### Finding the pressure at which Si2N2O (Cmc2_1) reaches a target band gap

For Si2N2O (Cmc2_1), which pressure brings the band gap to 5.05 eV, within 0.02 eV? We calculate it with PBEsol, using Quantum ESPRESSO. The available runs are at 0, 1.5, 3 and 6 GPa only.

Starting from 3 GPa, we obtain 5.16 eV. That is too high. One run does not tell us which way to go, so we try 0 GPa next and get 4.95 eV. From the last two runs, a straight line gives about 1.4 GPa. Closest available is 1.5 GPa, which gives 5.05 eV. That lands within the tolerance around the target 5.05 eV, and we stop.